# Finding the biaxial strain in the (0001) plane that gives MgH2O2 (P-3m1) a target band gap

At which biaxial strain in the (0001) plane does the band gap of MgH2O2 (P-3m1) reach 4.43 eV, within 0.01 eV? We answer this with a series of PBE+D3(BJ) calculations in Quantum ESPRESSO. Because the runs could be performed only at 0, +1, +2 and +3 %, the search for the wanted value is restricted to these settings.

The first run, at 0 %, gives 4.58 eV.

With the first run at a limit of the range and its value too high, the search could move in one direction only. It turned next to +2 %, and the result was 4.43 eV. This lies within the tolerance, so the search ends here.